The target is a strain normal to the plane of 0.845 % for ScRu (CsCl type), with a tolerance of 0.100 %. The setting varied is biaxial strain in the (001) plane, and each point is calculated with PBE in SIESTA 5.4.2. Calculations are available only at -1.5, -0.75, +0.75 and +1.5 %.

We start at -1.5 % and obtain 1.170 %.

Because a crystal that is stretched in a plane usually gets thinner across it, a value that is too high points to +0.75 % as the next setting. That run gives -0.574 %.

A straight line through the two latest results crosses the target at roughly -1.08 %. With -0.75 % as the nearest available setting, the run gives 0.541 %.

Neither -1.5 % nor -0.75 % gives a result within the tolerance, although the target of 0.845 % lies between them and no setting exists in between. The best is -0.75 %, with 0.541 %. A straight line through both results meets the target at roughly -1.11 %.